At which strain along [100] under uniaxial stress does the volume per atom of Ni2SiGe (Pmn2_1) reach 12.954 Å³, within 0.005 Å³? We answer this with PBE calculations in VASP 6.6.1. The choice of settings is limited to -1.5, 0, +1.5 and +3 %.

Starting at 0 % gives 12.974 Å³.

So far the result is too high. We know that stretching a crystal usually gives it more volume. This points to -1.5 % as the next setting, which gives 12.955 Å³. The result lies within the tolerance, and the target of 12.954 Å³ is met after two runs.